Picking one crystal from crystals that contain titanium by its mean nearest-neighbour distance

This search goes through 14 crystals that contain titanium, one at a time, until one shows a mean nearest-neighbour distance of 2.15 Å within 0.03 Å. Method: r2SCAN in VASP 6.6.1. The mean atomic mass is already known for every candidate and is listed below.

```json
[
  {"candidate": "RbTiCuN2", "structure": "P-4m2", "mean atomic mass (u)": 45},
  {"candidate": "BaSrZrTiO6", "structure": "P4mm", "mean atomic mass (u)": 46},
  {"candidate": "Hf6TiC7", "structure": "R-3m", "mean atomic mass (u)": 86},
  {"candidate": "Ti4NbN5", "structure": "R-3m", "mean atomic mass (u)": 35},
  {"candidate": "TiWSi2Ge2", "structure": "C2", "mean atomic mass (u)": 72},
  {"candidate": "Ti2AlN", "structure": "P6_3/mmc", "mean atomic mass (u)": 34},
  {"candidate": "HfTiW2Si4", "structure": "Pmm2", "mean atomic mass (u)": 88},
  {"candidate": "Ti3Ta2Cu5", "structure": "P3m1", "mean atomic mass (u)": 82},
  {"candidate": "Hf4TiC2N3", "structure": "R3m", "mean atomic mass (u)": 83},
  {"candidate": "ZrTi", "structure": "P4/mmm", "mean atomic mass (u)": 70},
  {"candidate": "Zr3TiSi4", "structure": "Pm", "mean atomic mass (u)": 54},
  {"candidate": "LiLaTi2O6", "structure": "I-42m", "mean atomic mass (u)": 34},
  {"candidate": "TiVO4", "structure": "Cm", "mean atomic mass (u)": 27},
  {"candidate": "KZrTiBiO6", "structure": "Cm", "mean atomic mass (u)": 48}
]
```

In crystals that contain titanium, mean atomic mass is a useful guide, since earlier results mostly pair a higher mean atomic mass with a larger mean nearest-neighbour distance.

The first candidate is ZrTi. Its mean nearest-neighbour distance comes out as 3.05 Å.

The value lies above the target. A lower mean atomic mass is called for, and TiVO4, at 27 u, gives 1.82 Å.

The last two results give a linear estimate of about 39 u for the mean atomic mass. Among the remaining crystals Ti4NbN5 is closest, at 35 u. It gives 2.13 Å.

Close enough to 2.15 Å, so this crystal is the one looked for.